For WMoO6 (single layer), the strain along a shortest lattice vector under uniaxial stress giving a band gap of 1.510 eV (within 0.020 eV) is determined by PBE calculations in Quantum ESPRESSO. Runs can be made at -2.4, -1.2, 0, +1.2 and +2.4 % and at no other settings.

We start at -1.2 % and obtain 1.390 eV. This lies below the target. To find the direction, a second run is made at +1.2 %, which gives 1.151 eV.

The last two runs, joined by a straight line, point to about -2.4 %. The nearest setting, -2.4 %, gives 1.496 eV. With 1.496 eV at -2.4 %, the search ends after three runs.

Summary of all runs in order of execution:

| strain (%) | band gap (eV) |
|---|---|
| -1.2 | 1.390 |
| 1.2 | 1.151 |
| -2.4 | 1.496 |